We calculate the isotopically pure lattice thermal conductivity at 300 K of ScNiSb (half-Heusler) with PBEsol in VASP 6.6.1 at several values of the biaxial strain in the (111) plane until it equals 16.3 W/(m K) within 0.1 W/(m K). Runs are possible only at -0.5, 0, +0.5 and +1 %.

A first run at +1 % yields 14.0 W/(m K). With the extreme setting the value is too low, which leaves settings on one side only. +0.5 % comes next and gives 14.8 W/(m K).

A straight line through the last two runs reaches the target near -0.44 %. The nearest available setting, -0.5 %, gives 16.3 W/(m K). The target of 16.3 W/(m K) is met within the tolerance, and the search stops here.